# Worked example: a target electron affinity among films that contain oxygen

Problem: 13 films that contain oxygen are candidates for an electron affinity of 6.32 eV, within 0.20 eV. We calculate them one by one with HSE06@PBE in GPAW 26.7.0. The geometries come from an earlier relaxation with another method, PBEsol. From earlier calculations, the candidates have the following values of band gap.

| candidate | crystal structure | film | band gap (eV) |
|---|---|---|---|
| GeO2(100) | Pbcn | 8.7 Å | 3.4 |
| ZrO2(101) | – | 15 Å, O at the surface | 5.7 |
| SiCO4(110) | C222_1 | 4.4 Å | 8.4 |
| ZnSnO3(001) | C2/m | 17.6 Å | 3.0 |
| SnO2(001) | rutile | 4.8 Å | 2.0 |
| NbGaO4(100) | C2/m | 11.9 Å | 5.3 |
| AlHO2(001) | Pa-3 | 7.1 Å | 5.8 |
| Zr2SeO3(100) | – | 10 Å, Se at the surface | 1.7 |
| Na2O(111) | antifluorite | 19.2 Å | 3.1 |
| Y2O3(0001) | – | 10 Å, Y at the surface | 3.8 |
| KClO4(001) | Pnma | 7.3 Å | 7.6 |
| Hf3Ge2O10(001) | – | 8 Å, Ge at the surface | 4.3 |
| MgZn2O3(010) | Imm2 | 14.5 Å | 3.3 |

Guide: in earlier results for films that contain oxygen, the electron affinity is mostly smaller where the band gap is larger.

Candidate 1 is SiCO4(110), which gives 1.56 eV. The result is below the target, so we move to a smaller band gap and take GeO2(100), at 3.4 eV. Result: 6.34 eV. Its value matches 6.32 eV within the tolerance, so this is the crystal looked for.